There are 11 crystals that contain platinum to choose from, and the aim is a maximum zone-centre phonon frequency without LO shift of 161 cm⁻¹, within 10 cm⁻¹. Each candidate's maximum zone-centre phonon frequency without LO shift is computed separately at the r2SCAN level in the unnamed plane-wave code. The mean nearest-neighbour distance of every candidate is already known from previous calculations. The values are as follows.

```
candidate    structure  mean nearest-neighbour distance (Å)
K2PtC2           P-3m1                                2.103
Al4Pt           I4/mmm                                2.734
TaPt3       Cu3Au type                                2.808
ZnCdPt2         P4/mmm                                2.696
AlCuPt2           P3m1                                2.561
AgPtW2            Pmm2                                2.735
Au3Pt2            R-3m                                2.840
PdPt            P4/mmm                                2.770
PtSi              Pnma                                2.417
Ti2Pt2SiGe       P-4m2                                2.550
Pt2Si3           P-3m1                                2.463
```

In earlier results for crystals that contain platinum, the mean nearest-neighbour distances and maximum zone-centre phonon frequencies without LO shift have mostly moved in opposite directions, a larger mean nearest-neighbour distance usually meaning a lower maximum zone-centre phonon frequency without LO shift. The selection follows this pattern.

First in line is PdPt, with a calculated maximum zone-centre phonon frequency without LO shift of 208 cm⁻¹.

This is too high, so a crystal with a larger mean nearest-neighbour distance is taken next: TaPt3, whose mean nearest-neighbour distance is 2.808 Å. It gives 159 cm⁻¹.

The target of 161 cm⁻¹ is reached by TaPt3, at 159 cm⁻¹, after two runs in all.